Dependence of the density of ZnAlSbTe (R3m) on share of Zn replaced by Mg

This section determines the share of Zn replaced by Mg at which the density of ZnAlSbTe (R3m) reaches 4.94 g/cm³, within 0.05 g/cm³. The question is answered by calculations with PET-OMat-S+D3(BJ) in UPET. Results can be obtained at 0, 33.3, 66.7 and 100 %, and at no other settings.

A first calculation is carried out at 33.3 % and returns 4.63 g/cm³.

This value is too low, and a single run does not indicate in which direction to proceed. A second run is therefore made at 66.7 %, giving 4.32 g/cm³.

The last step went in the wrong direction. The next run is therefore made at 0 %, on the other side, and gives 4.95 g/cm³.

The value falls within the accepted tolerance, which brings the search to an end after three runs.

The exact target of 4.94 g/cm³ would, according to interpolation between the runs, be attained at about 1.0 %.